Search among crystals of space group Pm that contain sulfur for a target mean nearest-neighbour distance

Among 12 crystals of space group Pm that contain sulfur, one with a mean nearest-neighbour distance of 2.5943 Å, within 0.0100 Å, was sought. Each candidate was calculated in turn with PBE in GPAW.

The mean atomic mass of each candidate was already known and is listed below.

\begin{tabular}{lr}
\hline
candidate & mean atomic mass (u) \\
\hline
Al4Te2SeS & 59.3 \\
MgCdHg2Te3S & 119.1 \\
Mg2Zn2SeS3 & 44.3 \\
Al4TeSeS2 & 47.3 \\
Cd2Hg2Se3S & 111.9 \\
Zn8TeSe2S5 & 60.6 \\
Cu2H2SO & 29.5 \\
Cd5HgSe3S3 & 91.3 \\
Zn2Cd2Se3S & 78.1 \\
Cd2Pb2Se3S & 113.5 \\
Cd3HgSe3S & 100.8 \\
Zn8Te3Se2S3 & 72.5 \\
\hline
\end{tabular}

Earlier results for crystals of space group Pm that contain sulfur showed that those with a higher mean atomic mass mostly had a larger mean nearest-neighbour distance. This guided the choice of candidates. For Cd2Hg2Se3S, the first candidate, the mean nearest-neighbour distance came out as 2.6402 Å. This was too high, so a crystal with a lower mean atomic mass came next: Cd5HgSe3S3, whose mean atomic mass was 91.3 u. It gave 2.5943 Å. This crystal met the target within the tolerance, so the search ended here.